At which share of Pb replaced by Sn does the band gap of ZnCdPb3Se5 (Cm) come to 0.468 eV, within 0.030 eV? This question is answered here with AM05 calculations in SIESTA. All calculations were done on structures that had previously been relaxed with PBE. Only the settings 0, 33.3, 66.7 and 100 % were available for the runs.

The first run, at 100 %, gives 0.163 eV. A value below the target was obtained in the first run, which used a setting at one end of the range. The search is therefore continued on the one remaining side, with 66.7 %. The result is 0.309 eV. According to a straight line through the last two points, the target lies at about 30 %. The nearest setting that can be used is 33.3 %, which gives 0.466 eV. As this falls within the allowed deviation from 0.468 eV, the search stopped here, having taken three runs in total.